Using FLEUR MaX-R8.1 at the PBE level, we looked for a crystal among 10 crystals that contain sulfur whose effective hole mass is 0.318 mₑ, within 0.020 mₑ, one calculation at a time. Relaxation of the structures had been done with PBEsol ahead of these runs.

The table gives the band gap of each candidate, taken from earlier calculations.

| candidate | structure | band gap (eV) |
|---|---|---|
| PbS | rock salt | 0.303 |
| AlInS3 | P6_3/mmc | 1.206 |
| CaGeS2 | R-3m | 1.596 |
| CdPbS2 | R-3m | 0.825 |
| ZnSnSeS | P3m1 | 0.727 |
| ZnBeS2 | P-4m2 | 3.102 |
| Al2GaInS6 | R3 | 1.701 |
| KInS2 | R-3m | 2.071 |
| CdPb3Se3S | R3m | 0.432 |
| CdHgS2 | P-4m2 | 0.303 |

The choice is guided by earlier results for crystals that contain sulfur: in these, a larger band gap usually comes with a larger effective hole mass. We began with KInS2, which gives 0.691 mₑ. Above the target, hence a smaller band gap: CdPbS2, with 0.825 eV, gives 0.512 mₑ. The result is above the target, so we moved to PbS, whose band gap is smaller at 0.303 eV. It gives 0.114 mₑ. From the last two runs, a linear estimate points to a band gap of about 0.571 eV. CdPb3Se3S, with 0.432 eV, is closest among the rest and yields 0.222 mₑ. Below the target, hence a larger band gap: ZnSnSeS, with 0.727 eV, gives 0.304 mₑ. That identifies the crystal sought, and no further candidates are needed.